Search among films with (11-20) faces for a target electron affinity

Which of 10 films with (11-20) faces has an electron affinity of 4.12 eV, within 0.04 eV? The electron affinity is calculated with r2SCAN in VASP, one candidate at a time. The crystal structures were relaxed beforehand with PBEsol. The table lists the band gap of every candidate, taken from earlier calculations.

\begin{tabular}{lrrr}
\hline
candidate & crystal structure & film & band gap (eV) \\
\hline
Si3Ge2Sn(11-20) & P3m1 & 6.0 Å, H-capped & 1.7 \\
MgCdS2(11-20) & – & 8 Å, S at the surface & 2.9 \\
In2AsN(11-20) & R3m & 7.7 Å & 0.5 \\
Ga2InP3(11-20) & P3m1 & 7.9 Å & 1.5 \\
AlInCu2O4(11-20) & R-3m & 6.1 Å & 0.6 \\
Al3In2AsP4(11-20) & R3m & 8.0 Å & 1.7 \\
AlInP2(11-20) & R3m & 10.0 Å & 1.4 \\
LiScTe2(11-20) & R3m & 9.2 Å & 1.1 \\
Al2GaSb3(11-20) & P3m1 & 8.7 Å & 0.9 \\
SiSnC2(11-20) & R3m & 10.0 Å & 0.6 \\
\hline
\end{tabular}

Earlier results for films with (11-20) faces show that those with a larger band gap mostly have a smaller electron affinity. This trend guides the choice of candidates, and it applies only to films with (11-20) faces. In2AsN(11-20) comes first and gives 4.53 eV. Above target, so a larger band gap is needed. LiScTe2(11-20), at 1.1 eV, gives 3.89 eV. A linear estimate through the last two points gives a band gap of about 0.9 eV, so Al2GaSb3(11-20), at 0.9 eV, is next. It yields 4.10 eV. With this result the crystal meets the target of 4.12 eV, after three runs in all.